# Finding the biaxial strain in the (0001) plane that gives SiO2 (P6_222) a chosen volume per atom

My aim was to find the biaxial strain in the (0001) plane for which the volume per atom of SiO2 (P6_222) comes to 13.780 Å³ with an accuracy of 0.020 Å³. I did this with PET-MAD-S 1.6 in UPET. The settings available to me were -2, -1, 0, +1 and +2 %, and no others.

For a starting point I chose 0 %. This gave 13.672 Å³.
The value so far was too low. Since stretching a crystal usually gives it more volume, I moved to +2 %, which gave 13.877 Å³.
The straight line through the two most recent points meets the target at about +1.1 %, so I chose +1 % as the nearest possible setting. This gave 13.778 Å³.
The result is within the tolerance, which ended the search after three runs.